We looked for a crystal with a shear modulus of 17 GPa, give or take 1 GPa, among 12 crystals that contain zinc. Candidates were calculated one by one with vdW-DF-cx in SIESTA.

The table below lists the formation energy of each candidate, as found in earlier calculations.

| candidate | formation energy (eV/atom) |
|---|---|
| TiZnCu2S4 (I-42m) | −0.9054 |
| CaZnTe2 (R-3m) | −0.8882 |
| ZnGeN2 (R3m) | −0.3372 |
| Zn6Mo (Fm-3m) | 0.0257 |
| Zn2NiCu (Pmmm) | −0.2061 |
| MgZnSe2 (R-3m) | −0.9045 |
| Zn4TeSe3 (P-43m) | −0.5258 |
| Zn4Te3Se (P-43m) | −0.3677 |
| ZnPbSeS (R3m) | −0.6370 |
| MgZn4Se2S3 (R3m) | −0.8703 |
| MgZnSe2 (P3m1) | −0.9445 |
| Cu2ZnSnS4 (I-42m) | −0.5937 |

Earlier results for crystals that contain zinc show that those with a higher formation energy mostly have a higher shear modulus. This helps decide which candidate to try next.

The first candidate is Zn4Te3Se, with a shear modulus of 24 GPa. The result is above the target, so the next candidate should have a lower formation energy. Zn4TeSe3, with −0.5258 eV/atom, comes out at 23 GPa. Since that is too high, we pick ZnPbSeS, whose formation energy is lower at −0.6370 eV/atom. Its result is 27 GPa. With ZnPbSeS, the result moved away from the target instead of toward it. The formation energy isn't all that counts, so we go on with the search. Since that is too high, we pick MgZn4Se2S3, whose formation energy is lower at −0.8703 eV/atom. Its result is 23 GPa. Too high. We move to a lower formation energy and try MgZnSe2 (P3m1) (−0.9445 eV/atom), which gives 17 GPa. This is the crystal the search was after, found after five runs.